Calculations with PBEsol in VASP were used to determine the biaxial strain in the (0001) plane at which the mean nearest-neighbour distance of BaSrTi2O6 (R3m) reaches 2.0573 Å, within 0.0004 Å. No settings other than -0.75, 0, +0.75 and +1.5 % were considered in the calculations.

The search is started at 0 %, where 2.0629 Å is obtained.

As the value is too high and a single run gives no direction, a further run at +1.5 % is required. It gives 2.0570 Å.

This value lies within the tolerance, so the search was concluded after two runs.

From an interpolation between the runs, exactly 2.0573 Å is expected at about +1.424 %.